The aim is to find, among 9 crystals of space group P3m1, a crystal whose maximum zone-centre phonon frequency without LO shift is 503.39 cm⁻¹ within 30.00 cm⁻¹. Each candidate is calculated in turn with SevenNet-l3i5 in SevenNet. Earlier calculations provide the bulk modulus for every candidate. The following table collects these values.

| candidate | bulk modulus (GPa) |
|---|---|
| In2SbAs | 42 |
| Si5Ge2C3 | 96 |
| NbWSi3C5 | 183 |
| Zn5Cd3S8 | 61 |
| YAgSe2 | 40 |
| Si5Ge6Sn | 68 |
| ZnSiN2 | 180 |
| ZnHgS2 | 57 |
| Si3Ge2Sn | 67 |

Earlier results are available for crystals of space group P3m1. They show that the maximum zone-centre phonon frequency without LO shift mostly rises with the bulk modulus, so a higher bulk modulus points to a higher maximum zone-centre phonon frequency without LO shift. This guides the selection.

Candidate 1 is ZnHgS2. Its maximum zone-centre phonon frequency without LO shift is 309.53 cm⁻¹. The result is below the target. A higher bulk modulus is chosen next: Si5Ge2C3, with 96 GPa, which gives 818.69 cm⁻¹. Drawing a straight line through the last two results gives a bulk modulus near 72 GPa. Si5Ge6Sn, with a bulk modulus of 68 GPa, is the nearest candidate left and yields 415.43 cm⁻¹. The search ended without a match after three runs. Based on the results so far and the search rule, the sought crystal should have a bulk modulus between 68 GPa and 96 GPa. None of the untried candidates falls in this range. The closest result was that of Si5Ge6Sn, with 415.43 cm⁻¹.